The question for ZrHf3O8 (P-42m) is at which biaxial strain in the (001) plane its volume per atom reaches 11.61 Å³, within 0.03 Å³. I am answering it with PBE calculations in CP2K. I can only run calculations at the following settings: -1, 0, +1 and +2 %.

I started at +1 %, which gives 11.45 Å³. The value so far was too low. Since stretching a crystal usually gives it more volume, I moved to +2 %, on the side this points to, and obtained 11.63 Å³. This meets the target within the tolerance, so I concluded the search after two runs. Interpolated between my runs, a value of exactly 11.61 Å³ corresponds to roughly +1.89 %.